Determination of the pressure at which Sn (diamond) attains a target lattice parameter a

The question addressed was at which pressure the lattice parameter a of Sn (diamond) attains 6.533 Å, within 0.010 Å. It was answered by PBE calculations performed with Quantum ESPRESSO 7.5. Only the settings 0, 2, 4 and 6 GPa can be used for the runs.

The first run, at 0 GPa, gave 6.638 Å.

A value that is too high has been obtained up to this point. Since pressure usually shortens the lattice parameters, the setting 4 GPa is selected next, and the result is 6.445 Å.

A straight line through the last two runs reaches the target at about 2.2 GPa. The nearest available setting, 2 GPa, was used next and gave 6.532 Å.

The target of 6.533 Å is thus met within the tolerance, and the search is ended after three runs.